We have 13 crystals that contain germanium. We want one whose maximum zone-centre phonon frequency without LO shift is 355.8 cm⁻¹, give or take 30.0 cm⁻¹. The maximum zone-centre phonon frequency without LO shift comes from CHGNet 0.3.0 calculations in the chgnet package, one crystal after another. Here is the volume per atom for each candidate, taken from earlier calculations.

| candidate | volume per atom (Å³) |
|---|---|
| Si3Ge (P2_1/m) | 21.3 |
| ZrGeO4 (P2/c) | 12.7 |
| WGeO5 (I4mm) | 16.6 |
| HfSiGeO6 (P2) | 18.3 |
| Si3Ge5 (P-43m) | 22.6 |
| Ni3Ge (Cu3Au type) | 11.4 |
| GeTe (R3m) | 27.2 |
| Sr2MnGeO6 (P-3m1) | 13.1 |
| HfGeO4 (I-4m2) | 12.6 |
| ZnGeAs2 (I-42d) | 23.8 |
| SiGeO4 (Cmmm) | 8.9 |
| SiGe (zinc blende) | 22.1 |
| TiGe (zinc blende) | 25.9 |

Among crystals that contain germanium, earlier results link volume per atom and maximum zone-centre phonon frequency without LO shift: those with a larger volume per atom mostly have a lower maximum zone-centre phonon frequency without LO shift. This helps us pick. We calculate Sr2MnGeO6 first. It gives 676.9 cm⁻¹. Too high. We move to a larger volume per atom and pick HfSiGeO6, whose volume per atom is 18.3 Å³. This gives 1046.1 cm⁻¹. This is further from the target, not closer. So volume per atom does not explain everything. The search continues after HfSiGeO6. Since the result is too high, we choose a crystal with a larger volume per atom. This is TiGe, at 25.9 Å³. Its result is 258.7 cm⁻¹. From a straight line through the two most recent points, a volume per atom of about 25.0 Å³ is expected to meet the target. Among those left, ZnGeAs2 (23.8 Å³) is nearest, and its result is 166.2 cm⁻¹. ZnGeAs2 breaks the rule of thumb. Its result moved away from the target. Clearly volume per atom is not the only factor. We go on. Since the result is too low, we choose a crystal with a smaller volume per atom. This is Si3Ge, at 21.3 Å³. Its result is 346.9 cm⁻¹. This crystal meets the target of 355.8 cm⁻¹. The search ends after five runs.